The question is which of 8 selenium-doped crystals that contain sulfur reaches a substitution energy of 0.30 eV to within 0.02 eV. Candidates are calculated one after another with SevenNet-l3i5+D3(BJ) in SevenNet 0.13.0.

The change in volume per atom of each candidate is known from earlier calculations and is listed below.

| candidate | crystal structure | defect | change in volume (%) |
|---|---|---|---|
| Mo2TeS3 | P3m1 | Se-doped, cell of 24 atoms | -0.859 |
| Sb4AsPS4 | Cm | Se-doped, cell of 30 atoms | 0.707 |
| Sb2Te2S | R3m | Se-doped, cell of 35 atoms | 0.688 |
| GeS2 | P4_2/nmc | Se-doped, cell of 24 atoms | 0.923 |
| Bi4Te3S3 | R3m | Se-doped, cell of 30 atoms | 0.689 |
| Li2CdSnS4 | Pmn2_1 | Se-doped, cell of 32 atoms | 0.931 |
| ZrSnS4 | P-3m1 | Se-doped, cell of 36 atoms | 0.728 |
| Cu3PS4 | Pmn2_1 | Se-doped, cell of 32 atoms | 1.111 |

Earlier results for selenium-doped crystals that contain sulfur show that those with a larger change in volume per atom mostly have a higher substitution energy. This guides the choice of candidates.

Se-doped Mo2TeS3 is calculated first, giving a substitution energy of -0.99 eV.

Below target. Next: Se-doped Bi4Te3S3, larger change in volume per atom (0.689 %). Result: 0.20 eV.

Linear estimate from the last two results: a change in volume per atom of about 0.819 %. The closest candidate left is Se-doped ZrSnS4, at 0.728 %, which gives 0.29 eV.

The result matches the target of 0.30 eV, so this crystal is the one looked for, found after three runs.